The question is which of 11 crystals of three elements reaches a mean nearest-neighbour distance of 2.5067 Å, give or take 0.0300 Å. Each candidate gets its own SevenNet-0 calculation in SevenNet.

For guidance, this is the known mean atomic mass of each candidate:

```
candidate           mean atomic mass (u)
BeAl2Ni3 (P-3m1)                      40
BaNi2As2 (I4/mmm)                     81
Ti2TaSi2 (P4/mbm)                     67
Cu2GeO4 (I4_1/amd)                    38
Mg2SeS (Pmmn)                         40
YAgAs2 (P4/nmm)                       87
Sr3InO (Pm-3m)                        79
GdScO3 (Pnma)                         50
TaNbW2 (Pmmm)                        160
MgSnSb2 (R3m)                         97
Sr3MgO4 (P4/mmm)                      44
```

Here's a helpful pattern: among crystals of three elements, the mean atomic mass and the mean nearest-neighbour distance tend to rise together. A higher mean atomic mass mostly means a larger mean nearest-neighbour distance.

1. We start with BeAl2Ni3, and its mean nearest-neighbour distance comes out at 2.3951 Å.
2. Since the result is below the target, we pick GdScO3 with its higher mean atomic mass of 50 u. That gives 2.1429 Å.
3. So GdScO3 took us further from the target, even though mean atomic mass said otherwise. Mean atomic mass is only a rough guide, and the search continues. Since the result is below the target, we pick YAgAs2 with its higher mean atomic mass of 87 u. That gives 2.8399 Å.
4. The linear estimate from the last two results says mean atomic mass should be about 69 u. We take Ti2TaSi2, with 67 u, the closest left, and get 2.5145 Å.

This crystal fits, and the search ends after four runs.